At which thickness of a film with (100) faces does the work function of VO2 (rutile) reach 5.71 eV, within 0.01 eV? We answer this with PBEsol calculations in Quantum ESPRESSO 7.5. Only the settings 4.5, 6.8, 9.1 and 11.3 Å are available for runs.

We start at 4.5 Å and obtain 5.43 eV. An extreme setting gives the first value, and that value is too low. The search therefore continues on the one remaining side with 6.8 Å, which returns 5.71 eV. With the result inside the tolerance around the target of 5.71 eV, the search finishes after two runs.